At which biaxial strain in the (001) plane does the density of RhRu5 (Pmm2) reach 12.03 g/cm³, within 0.03 g/cm³? We answer this with PBE calculations in the unnamed plane-wave code. Runs can be performed at -1, 0, +1 and +2 %, but not at any intermediate setting.

The first calculation, at +2 %, yields 11.86 g/cm³. The result so far is too low. Since stretching a crystal usually lowers its density, we move to +1 %, which gives 12.03 g/cm³. The result falls within the tolerance, and no further runs are needed.